# In-plane stress of KAlRu2O6 (Imm2) as a function of biaxial strain in the (001) plane

At which biaxial strain in the (001) plane does KAlRu2O6 (Imm2) attain an in-plane stress of -2.94 GPa, to within 0.30 GPa? This was determined from LDA calculations performed with SIESTA. Calculations are available only at the following settings: -1, -0.5, +0.5 and +1 %.

We began at +0.5 %, which yields 1.51 GPa. It is known that more stretching needs more tensile stress. As the value so far was too high, the search moved to -1 %, where the result was -3.07 GPa. This agrees with the target of -2.94 GPa within the tolerance, and the search ends after two runs.